Calculations with EAM in LAMMPS locate the thickness of a film with (10-10) faces that brings the mean nearest-neighbour distance of Ni (hcp) to 2.461 Å, within 0.002 Å. Results are available solely for 4.3, 8.6, 12.9 and 17.2 Å.

Run one, at 4.3 Å, gives 2.440 Å.

The next run uses 8.6 Å and gives 2.461 Å. It lies on the only remaining side, because the first run, at an extreme setting, was too low. This is within the tolerance of the target, and the search ends.